Target band gap: a search among crystals that contain tellurium

The task is to find a crystal with a band gap of 0.47 eV, within 0.06 eV, among 11 crystals that contain tellurium. Calculations run one by one with PBE in SIESTA. The following table gives the formation energy of each candidate. All values come from earlier calculations.

```
candidate	structure	formation energy (eV/atom)
Ti3Te4	C2/m	-0.70
Pb3TeSeS	Imm2	-0.54
Mg4TeSe3	P-43m	-1.16
SnPbTeSe	R3m	-0.46
Zn5HgTe6	P3m1	-0.29
ZnHgTeSe	P3m1	-0.34
Mg3CdHg2Te6	Pm	-0.57
Zn3Te2Se	P6_3mc	-0.44
Mg2TeS	P3m1	-1.10
LaFeTe3	cubic perovskite	-0.41
Co3NiTe4	P2/m	0.09
```

The search relies on earlier results for crystals that contain tellurium. In these, the band gap is mostly smaller where the formation energy is higher.

First: ZnHgTeSe. Result: 0.00 eV. That is too low. Next comes a crystal with a lower formation energy: Mg3CdHg2Te6, at -0.57 eV/atom. It gives 0.81 eV. By a straight line through the last two points, the target lies at a formation energy of about -0.47 eV/atom. The next pick is SnPbTeSe (-0.46 eV/atom), which gives 0.34 eV. Too low. So the next pick has a lower formation energy. Pb3TeSeS, with -0.54 eV/atom, gives 0.45 eV. This is the crystal that was looked for. The search ends here.